Among 15 crystals of space group Immm, the aim is to find one whose minimum direct gap is 2.175 eV, within 0.090 eV. Each candidate is calculated in turn with PBE using CP2K 2026.2. The candidates and their volume per atom, as found in earlier calculations, are as follows.

```
candidate   volume per atom (Å³)
Mg3SeS2                     19.2
HfTiGe2O8                   10.8
Al2GaN3                      8.9
HfSi2SnO8                   10.3
Sc2InN3                     12.1
RbO                         23.5
NaLi2F3                     10.2
Si2SnCO8                     9.3
Pb3SeS2                     28.1
TaNbAl2O8                   10.6
Sc2GaN3                     11.0
La3Ti2N3O4                  13.6
Pb3Se2S                     29.0
Lu2InN3                     13.5
Sc2AlN3                     10.6
```

Earlier results for crystals of space group Immm show that those with a larger volume per atom mostly have a smaller minimum direct gap. This guides the choice of the next candidate.

1. First, Sc2AlN3 is calculated. Its minimum direct gap is 1.623 eV.
2. Since the value is too low, the search turns to a smaller volume per atom, choosing Al2GaN3 (8.9 Å³). It gives 2.575 eV.
3. On a straight line through the two latest results, the target corresponds to a volume per atom near 9.6 Å³. Next is Si2SnCO8, the closest of those left at 9.3 Å³. It gives 2.400 eV.
4. The result is above the target. The next candidate, HfSi2SnO8, has a larger volume per atom of 10.3 Å³ and gives 2.165 eV.

This crystal is the one that was looked for, so the search ends after four runs.